The aim is to find, among 12 crystals of three elements, a crystal whose minimum optical phonon frequency is 63.6 cm⁻¹ to within 4.0 cm⁻¹. Each candidate is calculated in turn with PET-OMat-S using UPET 0.3.1.

For each candidate, the volume per atom is known from previous calculations and is shown below.

\begin{tabular}{lr}
\hline
candidate & volume per atom (Å³) \\
\hline
Ga2Hg3Pt3 (Pm) & 20.903 \\
La2Al3Sn (Pmm2) & 26.099 \\
FeNi3S8 (R-3) & 14.336 \\
YAlO3 (R-3c) & 10.357 \\
Ti2NiSn (Ama2) & 16.530 \\
CdSiAs2 (I-42d) & 24.817 \\
Fe3NiP2 (Pmn2\_1) & 11.039 \\
Au5PdSn2 (Pmm2) & 18.982 \\
V2Co3Cu3 (C2/m) & 11.532 \\
Ag2AuRu (Pmm2) & 16.711 \\
NiCu5Sn2 (Pm) & 14.111 \\
Bi2SbS3 (P-3m1) & 24.678 \\
\hline
\end{tabular}

Since earlier results for crystals of three elements show that a larger volume per atom mostly comes with a lower minimum optical phonon frequency, that relation is used to decide which candidate to try.

Starting with NiCu5Sn2, the calculation gives 95.4 cm⁻¹. Being too high, this calls for a candidate with a volume per atom that is larger. Au5PdSn2, at 18.982 Å³, gives 15.9 cm⁻¹. Drawing a straight line through the two most recent results suggests a volume per atom near 16.059 Å³, so the next candidate is Ti2NiSn, with 16.530 Å³, which yields 67.8 cm⁻¹. Following a linear estimate based on the last two results, a volume per atom near 16.728 Å³ should hit the target. Among the candidates left, Ag2AuRu (16.711 Å³) is nearest and gives 62.0 cm⁻¹. This is the crystal we were looking for, so the search stops here.